## Determination of the pressure that yields a prescribed change in volume per atom in Ni3AgSn2Sb (Cm)

At which pressure does the change in volume per atom of Ni3AgSn2Sb (Cm) come to -9.7 %, within 0.4 %? This is determined below with r2SCAN in VASP 6.6.1. The settings considered here are restricted to 4, 8, 12 and 16 GPa.

The search is begun at 16 GPa, where -10.5 % is found.

The first calculation used the setting at one end of the range and gave a value below the target. The search was accordingly restricted to the remaining side, where 12 GPa yielded -8.5 %. The results for 12 GPa and 16 GPa lie on either side of -9.7 %, and no other settings are available between them. Since both miss the tolerance, the search is concluded without success. The closer result, -10.5 %, belongs to 16 GPa, and a linear estimate places the target near 14.4 GPa.